This search seeks the biaxial strain in the (001) plane at which the volume per atom of Cd3TeO6 (P2_1/c) equals 12.572 Å³ within 0.020 Å³, computed with PBEsol in VASP 6.6.1. Calculations are available only at -1, 0, +1 and +2 %.

We begin at 0 % and obtain 12.607 Å³. The value is too high. Since stretching a crystal usually gives it more volume, the next setting is -1 %, which gives 12.530 Å³. Settings -1 % and 0 % are neighbours whose results enclose the target of 12.572 Å³. Neither is within tolerance, so no setting qualifies. The closest result, 12.607 Å³, comes from 0 %. A linear estimate places the target at about -0.5 %.